Among 11 point defects in crystals that contain carbon, we look for a defect formation energy of -1.516 eV within 0.300 eV. Candidates are run one after another with SevenNet-0 in SevenNet.

The table below lists the outward shift of the neighbours for each candidate, as known from earlier calculations.

```
candidate,crystal structure,defect,mean outward shift of neighbours (Å)
HfNbCN,P3m1,"C vacancy, cell of 35 atoms",0.0
Hf3TiC3N,R3m,"C vacancy (site 2 of 3), cell of 31 atoms",0.1
Ti3W3C5,Cm,"Ti vacancy (site 1 of 2), cell of 32 atoms",0.0
Zn5TeC2,P-62m,"C vacancy, −2% biaxial strain in the (0001) plane, cell of 23 atoms",-0.1
Si4GeSnC4,I-4,"Si vacancy, cell of 39 atoms",0.0
TiSiC2,P3m1,"Ti vacancy (site 2 of 4), cell of 47 atoms",0.1
TaNb3C4,Pm-3m,"C vacancy (next to 6 Nb), cell of 31 atoms",0.1
Hf2Si3C5,P3m1,"Hf vacancy (site 1 of 2), cell of 29 atoms",0.1
SiGePbC,R3m,"C vacancy, cell of 27 atoms",-0.2
Hf4Al2CN,P-3m1,"N vacancy, cell of 31 atoms",0.1
Si6GeC5,Cm,"Si-on-C antisite (site 4 of 5), cell of 24 atoms",0.3
```

Guiding the search is a trend seen earlier in point defects in crystals that contain carbon, whose members with a larger outward shift of the neighbours mostly show a higher defect formation energy. For the C vacancy in TaNb3C4, the first candidate, the result is 0.105 eV. Above target, so we choose a smaller outward shift of the neighbours. The C vacancy in HfNbCN (0.0 Å) gives 1.098 eV. Against expectation, the C vacancy in HfNbCN took the value away from the target. Clearly more than outward shift of the neighbours matters here, and the search goes on. With the result too high, we turn to the C vacancy in Zn5TeC2, which has a smaller outward shift of the neighbours (-0.1 Å). Result: -1.311 eV. Here the search ends, since this is the crystal that was looked for.